The task is to find, among 8 films with (100) faces that contain copper, a crystal whose density of states near the Fermi level is 1.15 states/eV per atom to within 0.03 states/eV per atom. The density of states near the Fermi level is computed with PBEsol in SIESTA, one crystal after another.

From earlier calculations we have the following values of mean nearest-neighbour distance for the candidates.

| candidate | crystal structure | film | mean nearest-neighbour distance (Å) |
|---|---|---|---|
| TiCu(100) | P4/nmm | 9.4 Å | 2.534 |
| AlCuAg(100) | I4mm | 4.7 Å | 2.586 |
| Ta2Al3Cu3(100) | – | 8 Å, Cu at the surface | 2.592 |
| Cu3Sn(100) | Pmmn | 8.7 Å | 2.603 |
| Ni2Cu3(100) | C2/m | 3.6 Å | 2.372 |
| NiCu2Ag(100) | I-4m2 | 7.4 Å | 2.507 |
| NiCu2(100) | Immm | 5.0 Å | 2.409 |
| ZnCu2(100) | I4/mmm | 3.9 Å | 2.488 |

In earlier work on films with (100) faces that contain copper, crystals with a larger mean nearest-neighbour distance mostly had a lower density of states near the Fermi level. We rely on this trend, within films with (100) faces that contain copper, to pick the next candidate.

Starting with Ta2Al3Cu3(100), we find a density of states near the Fermi level of 0.94 states/eV per atom. With the value too low, the next choice is TiCu(100), which has a smaller mean nearest-neighbour distance of 2.534 Å and gives 0.83 states/eV per atom. Against the expected trend, TiCu(100) takes us further from the target. The mean nearest-neighbour distance alone does not decide the outcome, and we go on. As the value falls short of the target, the next candidate is chosen with a smaller mean nearest-neighbour distance. This is NiCu2Ag(100) (2.507 Å), which yields 0.64 states/eV per atom. This is a step in the wrong direction: NiCu2Ag(100) moved away from the target even though the mean nearest-neighbour distance suggested otherwise. We carry on. As the value falls short of the target, the next candidate is chosen with a smaller mean nearest-neighbour distance. This is NiCu2(100) (2.409 Å), which yields 1.16 states/eV per atom. With 1.16 states/eV per atom, NiCu2(100) is close enough to 1.15 states/eV per atom. The search took four runs.